# Finding the biaxial strain in the (0001) plane that gives ZrRuSi (P-62m) its wanted volume per atom

At which biaxial strain in the (0001) plane does the volume per atom of ZrRuSi (P-62m) reach 15.738 Å³, within 0.020 Å³? Calculations with PBE in the unnamed plane-wave code answer this. The available runs use -3, -2, -1 and 0 %, and nothing lies in between.

A first run at 0 % returns 16.032 Å³. At this point the value is too high. The next run uses -1 %, because stretching a crystal usually gives it more volume, and it gives 15.877 Å³. A linear estimate gives about -1.9 %. Since -2 % is the nearest available setting, we run it and get 15.730 Å³. This lies within the tolerance, so the search stops after three runs.